**Searching crystals of three elements for a target Young's modulus**

Using SevenNet 0.13.0 at the SevenNet-0 level, I search 12 crystals of three elements for a Young's modulus of 200.09 GPa, with a tolerance of 10.00 GPa, calculating one candidate at a time.

The table gives the mean nearest-neighbour distance of every candidate, as obtained in earlier calculations.

| candidate | mean nearest-neighbour distance (Å) |
|---|---|
| Si6GeC7 (R3m) | 1.90 |
| TiMoN (R3m) | 2.05 |
| BaSnO3 (cubic perovskite) | 2.27 |
| In4Bi3As (P-43m) | 2.83 |
| K2IBr (P4/mmm) | 3.60 |
| NiCuRh (P3m1) | 2.54 |
| Hg2SeS (P3m1) | 2.63 |
| CoCu2Mo (Amm2) | 2.55 |
| Ti4CrN5 (Immm) | 2.08 |
| NbSnO4 (Cmmm) | 2.07 |
| HfNiMo (Imma) | 2.70 |
| LiCuSi (P-62m) | 2.46 |

For crystals of three elements, earlier results indicate that the Young's modulus is mostly lower where the mean nearest-neighbour distance is larger. This guides my choice. I start with Hg2SeS, whose Young's modulus comes out as 29.11 GPa. The value lies below the target, so I select Si6GeC7, with a smaller mean nearest-neighbour distance of 1.90 Å. I find 296.16 GPa. From a linear estimate based on the last two results, I expect the target near a mean nearest-neighbour distance of 2.16 Å. The nearest remaining candidate is Ti4CrN5, at 2.08 Å, which yields 289.07 GPa. With the result above the target, I move to LiCuSi, whose mean nearest-neighbour distance of 2.46 Å is larger. The calculation gives 67.26 GPa. The last two results, joined by a straight line, place the target at a mean nearest-neighbour distance of roughly 2.23 Å. I take BaSnO3, whose mean nearest-neighbour distance of 2.27 Å is closest, and obtain 203.40 GPa. This crystal is the one sought, as its value is close enough to 200.09 GPa to meet the tolerance.